**Search for the biaxial strain in the (11-20) plane that yields a target volume per atom in KNbO3 (R3m)**

A target volume per atom of 12.804 Å³ for KNbO3 (R3m), within 0.050 Å³, is approached by varying the biaxial strain in the (11-20) plane, with each run computed using HSE06 in the unnamed code. Only the settings -4.5, -3, -1.5 and 0 % were accessible to the calculations.

The first run, at -1.5 %, gives 12.705 Å³.

0 % was tried next, because the value so far was too low and stretching a crystal usually gives it more volume. It gave 12.966 Å³.

No setting meets the tolerance. The neighbouring settings -1.5 % and 0 % give results either side of the target of 12.804 Å³, but neither lies close enough. The nearer is -1.5 %, with 12.705 Å³, and a straight line between the two results reaches 12.804 Å³ at about -0.9 %.